Selecting from crystals of space group I4/mcm that contain gold by lattice parameter a

Problem: find one of 8 crystals of space group I4/mcm that contain gold with a lattice parameter a of 7.0658 Å, allowing 0.0700 Å. Calculations use LDA in GPAW, one candidate at a time. For all candidates, the mean atomic mass is available beforehand:

\begin{tabular}{lr}
\hline
candidate & mean atomic mass (u) \\
\hline
Cd2Au & 140.6 \\
Na2Au & 81.0 \\
CuAu2 & 152.5 \\
AlAu2 & 140.3 \\
InAuSe2 & 117.4 \\
InAu2 & 169.6 \\
KAuCl4 & 63.0 \\
Au2Sn & 170.9 \\
\hline
\end{tabular}

The choice is guided by a trend seen in earlier results for crystals of space group I4/mcm that contain gold: a higher mean atomic mass mostly comes with a smaller lattice parameter a.

The first run concerns Au2Sn and gives 5.4514 Å.

This is too low, so a crystal with a lower mean atomic mass is tried next: Na2Au, whose mean atomic mass is 81.0 u. It gives 7.1060 Å.

This is the required crystal. The search took two runs.